Calculations with LDA in GPAW determine the biaxial strain in the (100) plane that brings the band gap of HfPtS4 (P2/m) to 0.44 eV within 0.01 eV. Prior structure relaxation: PBE+D3(BJ). Of all settings, only 0, +0.8, +1.6 and +2.4 % can be used for runs.

At 0 % the value is 0.53 eV. With the value from the extreme setting too high, the search moves inward to +0.8 %, which gives 0.50 eV.

By a straight line through the last two runs, the target lies at about +2.40 %. Run at +2.4 %, the nearest available: 0.38 eV. A straight line through the last two runs reaches the target at about +1.60 %. The nearest available setting, +1.6 %, gives 0.45 eV. That matches 0.44 eV within tolerance, and the search stops here, after four runs.